**Finding the share of Co replaced by Pt that gives CoNiPd2 (R3m) a target lattice parameter a**

At which share of Co replaced by Pt does the lattice parameter a of CoNiPd2 (R3m) come to 2.751 Å, within 0.003 Å? To answer this, MACE-MPA-0 calculations are run in MACE at several settings. Only the settings 0, 25, 50, 75 and 100 % can be computed.

The starting point is 25 %, and the result there is 2.712 Å.
The value so far is too low, but one run gives no direction. A second run at 75 % gives 2.738 Å.
The last two results define a straight line that reaches the target at about 100 %. Since the closest setting available is 100 %, the next run uses it and gives 2.750 Å.
With this result inside the tolerance, the workflow stops, having used three runs in total.